**Searching crystals of space group Cmmm that contain fluorine for a target maximum zone-centre phonon frequency without LO shift**

Which of 9 crystals of space group Cmmm that contain fluorine has a maximum zone-centre phonon frequency without LO shift of 1465.5 cm⁻¹, within 40.0 cm⁻¹? Candidates are calculated one at a time with PET-MAD-S 1.6+D3(BJ) in UPET. The table below collects the volume per atom of each candidate, known from previous calculations.

| candidate | volume per atom (Å³) |
|---|---|
| AuSbF4 | 17.96 |
| NbGaF8 | 12.34 |
| AuAsF4 | 16.08 |
| MgZnH2F2 | 10.37 |
| AlAuF4 | 13.56 |
| ZnCdH2F2 | 11.45 |
| KAl2TlF8 | 13.15 |
| KAl2AgF8 | 12.34 |
| GaAuF4 | 14.38 |

Within crystals of space group Cmmm that contain fluorine, earlier results mostly pair a larger volume per atom with a lower maximum zone-centre phonon frequency without LO shift. The selection follows this. The search starts with NbGaF8, whose maximum zone-centre phonon frequency without LO shift comes out at 747.5 cm⁻¹. With the value too low, MgZnH2F2 comes next for its smaller volume per atom of 10.37 Å³, and it gives 1475.6 cm⁻¹. Found it. This crystal meets the tolerance after two runs.